Using r2SCAN in VASP 6.6.1, I search for the biaxial strain in its plane at which the maximum zone-centre phonon frequency without LO shift of SbI3 (single layer) equals 176.3 cm⁻¹, within 0.4 cm⁻¹. For this question, I am limited to -1.6, -0.8, 0, +0.8 and +1.6 %.

The first run, at 0 %, gives 178.5 cm⁻¹.

The value so far is too high, but I do not yet know which way to go. A second run at −0.8 % gives 180.7 cm⁻¹.

If I draw a straight line through the last two results, it meets the target near +0.80 %. I run the closest available setting, +0.8 %, and obtain 176.5 cm⁻¹.

With this I have reached 176.3 cm⁻¹ within the tolerance, after three runs in all.